## The net spin moment per atom of crystals of space group Imm2 compared with a target value

Using r2SCAN in VASP, we calculate the net spin moment per atom of 10 crystals of space group Imm2 one by one until one reaches 0.46 μB, within 0.05 μB. The crystal structures were relaxed beforehand with PBEsol, a different method from the one used for the values here. For each candidate, the density of states near the Fermi level is already known from previous calculations:

| candidate | DOS within 0.2 eV of the Fermi level (states/eV per atom) |
|---|---|
| ZrVN2 | 0.2 |
| ZrRuSnPbO6 | 0.2 |
| SrCaRu2O6 | 0.3 |
| FeNiPd | 0.6 |
| CoNiPt | 0.8 |
| BaSrRu2O6 | 0.2 |
| CrW2CN2 | 0.4 |
| TiSi2SnC2 | 0.4 |
| Co3Pd | 0.8 |
| AlCo2Cu2 | 0.6 |

Within crystals of space group Imm2, the net spin moment per atom has mostly been larger where the density of states near the Fermi level is higher, according to earlier results. This rule, limited to crystals of space group Imm2, steers the choice of candidates. First calculated is CoNiPt, and the result is 1.01 μB. The value is too high. A lower density of states near the Fermi level should help, so FeNiPd (0.6 states/eV per atom) is next. Its result is 1.35 μB. The result for FeNiPd moved away from the target, against the rule of thumb, so the density of states near the Fermi level is not all that counts. The search continues. Since the result lies above the target, we turn to a crystal with a lower density of states near the Fermi level. This is ZrVN2, at 0.2 states/eV per atom, and it gives 0.25 μB. A straight line through the last two results puts the target at a density of states near the Fermi level of about 0.3 states/eV per atom. Of the candidates left, SrCaRu2O6 comes nearest (0.3 states/eV per atom), and it gives 0.40 μB. Since the result lies below the target, we turn to a crystal with a higher density of states near the Fermi level. This is CrW2CN2, at 0.4 states/eV per atom, and it gives 0.45 μB. This crystal meets the target of 0.46 μB, and the search stops after five runs.